For Zn2CdHgSe4 (Pmm2), the aim is a band gap of 0.25 eV within 0.03 eV. The share of Zn replaced by Mg is varied, and each setting is calculated with PBE in the unnamed plane-wave code. The available settings for this search are 0, 25, 50, 75 and 100 %, so the answer has to be taken from these alone.

At 25 %, the starting point, the result is 0.42 eV. The first value is too high. A run at 75 % is needed to establish the direction, and it gives 0.76 eV. Since the step increased the distance to the target, the next setting is 0 %, on the other side. It gives 0.26 eV. This is within the tolerance, and the search ends with three runs in total.